We look for a crystal with a Young's modulus of 57 GPa, allowing 10 GPa. There are 9 candidates, all crystals that contain nitrogen. The calculations use PET-OMat-S in UPET, one candidate at a time.

The table below gives the volume per atom for each candidate. The values come from earlier calculations.

| candidate | volume per atom (Å³) |
|---|---|
| TiCrN2 (P-3m1) | 9.2 |
| Hf4CN2 (Cmme) | 13.6 |
| NaTiNCl (R3m) | 15.2 |
| In4SbP2N (P-4m2) | 25.5 |
| Ta4Se3SN4 (I4mm) | 13.9 |
| YScIn2N4 (Fmmm) | 13.1 |
| Cr2WMoN4 (Fmm2) | 9.3 |
| Zr3HfN4 (P4/mmm) | 12.0 |
| TiMoN (Imma) | 12.1 |

We choose by volume per atom. For crystals that contain nitrogen, a larger volume per atom has mostly gone with a lower Young's modulus. Start with NaTiNCl. The result is 95 GPa. That is too high. So a crystal with a larger volume per atom is next: In4SbP2N, with 25.5 Å³. It gives 64 GPa. This crystal matches the target. The search ends.